### Choosing the strain along [11-20] under uniaxial stress for MgZnTe2 (R3m) to reach a set volume per atom

For MgZnTe2 (R3m), the aim is a volume per atom of 32.224 Å³ within 0.010 Å³. The strain along [11-20] under uniaxial stress is varied, and each setting is calculated with MACE-MPA-0 in MACE. The available settings for this search are -1.5, -1, -0.5 and 0 %, so the answer has to be taken from these alone.

At −1 %, the starting point, the result is 32.096 Å³. With the value too low, the choice of the next setting follows from the fact that stretching a crystal usually gives it more volume. Accordingly, −0.5 % is tried next, and it yields 32.160 Å³. Drawing a straight line through the two most recent points gives roughly 0.00 % for the target. The closest setting we can use is 0 %, and it yields 32.222 Å³. Since this matches the target of 32.224 Å³ within the tolerance, no further runs are needed.

The runs are gathered below in the order they were performed.

| strain (%) | volume per atom (Å³) |
|---|---|
| −1 | 32.096 |
| −0.5 | 32.160 |
| 0 | 32.222 |